Target: a density of 5.690 g/cm³ for InMo6S8 (R-3), within 0.010 g/cm³. Calculations with PET-OMat-S in UPET 0.3.1 search over biaxial strain in the (0001) plane. Available settings for runs: -2.25, -1.5, -0.75 and 0 %, and none in between.

Run one: 0 %, with 5.548 g/cm³.

It is known that stretching a crystal usually lowers its density. With the current value too low, the next setting is -0.75 %, giving 5.606 g/cm³.

A straight line through the last two runs reaches the target at about -1.84 %. The nearest available setting, -1.5 %, gives 5.663 g/cm³.

The step helped but fell short. A run further on, at -2.25 %, yields 5.724 g/cm³.

The target of 5.690 g/cm³ lies between the results for -2.25 % and -1.5 %, the two neighbouring settings, and is matched by neither within tolerance, so no setting is found. -1.5 % is closest, with 5.663 g/cm³. A linear estimate between them gives about -1.83 %.